### Searching crystals of space group I-4 for a chosen band gap

Among 10 crystals of space group I-4, which has a band gap of 1.5 eV? We accept a deviation of 0.1 eV. The band gap comes from LDA calculations in FLEUR, one candidate at a time. PBE was used for the relaxation that preceded these calculations. As a guide, here is the known mean atomic mass of every candidate.

```
candidate	mean atomic mass (u)
GaInCu2S4	54.98
Zn4TeSe2S	72.39
Al2CuAgS4	44.20
GaInCu2Se4	78.44
BeCdSi2P4	37.69
ZnAl2Se4	62.18
SnCO4	32.45
SiGeO4	27.45
AlGaAg2Te4	102.86
In2CuAgSe4	89.62
```

Earlier results on crystals of space group I-4 show mean atomic mass and band gap moving in opposite directions in most cases. So a higher mean atomic mass points to a smaller band gap.

First comes GaInCu2Se4, with a result of 0.0 eV. This lies below the target. We move to a lower mean atomic mass and pick GaInCu2S4 (54.98 u). It gives 0.2 eV. Since the value is too low, the next candidate has a lower mean atomic mass. That is SnCO4, with 32.45 u. Its result is 2.5 eV. The last two results, joined by a straight line, point to a mean atomic mass of about 42.25 u. Nearest among the remaining crystals is Al2CuAgS4, with 44.20 u. Its result is 1.4 eV. This is the crystal we looked for.